Which of 14 crystals of space group Pmm2 has a mean nearest-neighbour distance of 2.5889 Å, within 0.0300 Å? The mean nearest-neighbour distance is calculated for one candidate at a time with PBE in VASP 6.6.1.

Each candidate's mean atomic mass, known beforehand, is given in the table below.

```
candidate    mean atomic mass (u)
Li2AsH2Cl                      21
Ba3HfTi2O9                     55
Fe2CoNi3Pd2                    70
MnCoPdPt                      104
Ti2TaMoSi4                     61
LiAgGeO3                       39
TiNbAl4CuRu                    52
SnPbTe2                       145
Zn3CdSe4                       78
AlCuRh2                        74
AlSb3As2P2                     76
TiTaCu2                        89
MgCuSeS                        50
ZrVCu6                         65
```

Within crystals of space group Pmm2, earlier work shows that a larger mean nearest-neighbour distance is mostly found together with a higher mean atomic mass, and candidates are chosen accordingly.

The search begins with ZrVCu6, which gives 2.5583 Å. The result falls short of the target. The next candidate is therefore Fe2CoNi3Pd2, whose mean atomic mass is higher at 70 u, and it yields 2.5349 Å. The value for Fe2CoNi3Pd2 departs from the target rather than approaching it, so the mean atomic mass is only a partial guide. With the result below the target, AlCuRh2 follows, having a mean atomic mass of 74 u, which is higher. Its result is 2.5987 Å. With the target of 2.5889 Å met within the tolerance, the search ends here, after three runs, with this crystal.